The question is which pressure brings the lattice parameter a of AlBN2 (Pmm2) to 2.7399 Å, within 0.0010 Å. Calculations with r2SCAN+rVV10 in the unnamed code answer it. The set of possible settings is limited to 0, 1.5, 3, 4.5 and 6 GPa.

The first run, at 0 GPa, gives 2.7516 Å. The value so far is too high. It is known that pressure usually shortens the lattice parameters. This points to 3 GPa. The run there gave 2.7394 Å. This is close enough to 2.7399 Å. The search is complete.